Target: a lattice parameter b of 5.56 Å for Si2N2O (Cmc2_1), within 0.01 Å. The setting varied is share of Si replaced by Ge, and each run uses SevenNet-0 in SevenNet 0.13.0. No settings other than 0, 25, 50, 75 and 100 % are available for calculation.

First run: 5.70 Å at 50 %. Too high, but a single run cannot show which way to go. A second run at 25 % gives 5.62 Å. Drawing a straight line through the last two results gives about 6 %, so the next run is at 0 %, the nearest setting. It gives 5.56 Å. That is close enough to 5.56 Å, and the search finishes here.